Which of 10 films that contain silicon has an ionisation energy of 8.49 eV, within 0.20 eV? The ionisation energy is calculated with LDA in VASP 6.6.1, one candidate at a time. Before these calculations, the structures were relaxed with r2SCAN.

For each candidate, the band gap is already known from earlier calculations and is given below.

```
candidate       crystal structure             film  band gap (eV)
Y2Si2O7(010)               P2_1/c            5.4 Å           3.55
TiSiC2(11-20)                P3m1            9.7 Å           0.89
SiGe2(101)               I4_1/amd  7.7 Å, H-capped           1.16
MgGa2SiN4(100)              I-42m           11.4 Å           0.20
SiC(11-20)               wurtzite  6.2 Å, H-capped           3.27
Al2SiGeO7(010)                 Cm            7.8 Å           2.87
ThSiO4(110)              I4_1/amd            5.0 Å           3.73
SiGeO4(110)                C222_1           15.0 Å           4.19
SnSiO4(110)                C222_1           15.4 Å           2.56
Si2Ge(100)                   Imm2  7.8 Å, H-capped           1.10
```

Since earlier results for films that contain silicon show a larger band gap mostly going with a higher ionisation energy, the band gap is used to guide the choice.

For the first candidate, Al2SiGeO7(010), the calculated ionisation energy is 7.64 eV. The result is too low. Turning to a larger band gap, the next candidate is ThSiO4(110) (3.73 eV), which gives 7.11 eV. Contrary to the rule of thumb, ThSiO4(110) lies further from the target, which shows that the band gap alone does not decide the result. The search goes on. With the value too low, a candidate with a larger band gap follows. SiGeO4(110), whose band gap is 4.19 eV, gives 8.52 eV. With this, the search has found the crystal it was looking for after three runs.